This section searches for the strain along a shortest lattice vector under uniaxial stress at which GaSe (single layer) has an electron affinity of 3.542 eV, within 0.008 eV. The runs use r2SCAN in GPAW. At present, the runs are limited to -1, -0.5, 0, +0.5 and +1 %.

Starting at 0 % gives a value of 3.580 eV. This is too high, and one run does not show which way to go, so a second run follows at -1 %. It gives 3.504 eV. The last two runs, joined by a straight line, point to about -0.50 %. The nearest setting available is -0.5 %, and it gives 3.542 eV. With the target of 3.542 eV met within the tolerance, the search ends.